Here is our question. At which biaxial strain in the (010) plane does the density of In2Ni3Bi2 (C2/m) reach 10.42 g/cm³, within 0.02 g/cm³? We answer it with PBEsol calculations in VASP. Keep in mind that only a few settings are available. They are -2.4, -1.2, 0, +1.2 and +2.4 %.

The first run is at +2.4 %. It gives 10.07 g/cm³.

The current value is too low. Here the physics helps, since stretching a crystal usually lowers its density. The next setting is therefore 0 %. It gives 10.30 g/cm³.

Draw a straight line through the last two runs. It reaches the target at about -1.3 %. The nearest available setting is -1.2 %, which gives 10.43 g/cm³.

This result is within the tolerance. No more runs are needed.

The next table repeats each run from the steps above. The rows follow the order of the runs.

```
strain (%)  density (g/cm³)
2.4                   10.07
0                     10.30
-1.2                  10.43
```